### Finding a crystal with a target formation energy among crystals that contain zirconium

The task is to find a formation energy of -1.93 eV/atom, within 0.05 eV/atom, among 10 crystals that contain zirconium. Candidates are calculated one at a time using PET-MAD-S 1.6 in UPET 0.3.1. Known values of the volume per atom, from earlier calculations, are as follows:

```
candidate	structure	volume per atom (Å³)
ZrH	P4_2/mmc	13.158
ZrTi	Pmmn	20.690
ZrHf3Si4	Pm	17.124
Zr4GeAs7	Pm	19.261
Zr2TiWSi8	C222	14.988
ZrHfN2	P4/nmm	11.894
ZrHfC2	P4/mmm	12.832
ZrCdCu2Te4	Aem2	30.279
ZrV2	cubic Laves	16.732
ZrTa2Au	Ama2	18.661
```

For crystals that contain zirconium, earlier results link a larger volume per atom to a higher formation energy in most cases. Candidates are picked with this in mind.

1. First, ZrTi: the result is 0.08 eV/atom.
2. Too high. The next choice is ZrHfN2, whose volume per atom of 11.894 Å³ is smaller, and its result is -1.95 eV/atom.

The result is close enough to -1.93 eV/atom, and this crystal completes the search.